## Searching crystals of space group P3m1 that contain molybdenum for a wanted formation energy

Here we search 8 crystals of space group P3m1 that contain molybdenum for one whose formation energy comes to −0.2679 eV/atom within 0.0300 eV/atom. Calculations with PBEsol in VASP are run for one candidate at a time.

Earlier calculations already give the mean nearest-neighbour distance of each candidate, as listed in the following table.

```
candidate  mean nearest-neighbour distance (Å)
Nb2MoCN2                                 2.187
TaNbMo2C2                                2.128
TaWMo3P5                                 2.450
WMoC                                     2.106
FeNiMo                                   2.506
CrMoCN                                   2.066
CoPtMo2                                  2.601
Ni2RhMo                                  2.519
```

Our choice was guided by earlier results for crystals of space group P3m1 that contain molybdenum, which show that those with a larger mean nearest-neighbour distance mostly also have a higher formation energy.

We start with FeNiMo. Its formation energy is 0.2209 eV/atom. That is too high. The next candidate should have a smaller mean nearest-neighbour distance, so we choose Nb2MoCN2, with 2.187 Å, and obtain −0.9279 eV/atom. The result is below the target. Following the rule of thumb, we turn to a larger mean nearest-neighbour distance and try TaWMo3P5 (2.450 Å), which gives −0.7463 eV/atom. After three runs, the search ends without a match. The results so far and the rule that guided the search indicate that the crystal we want should have a mean nearest-neighbour distance between 2.450 Å and 2.506 Å. None of the candidates left untried falls in that range, however. The closest result came from TaWMo3P5, at −0.7463 eV/atom.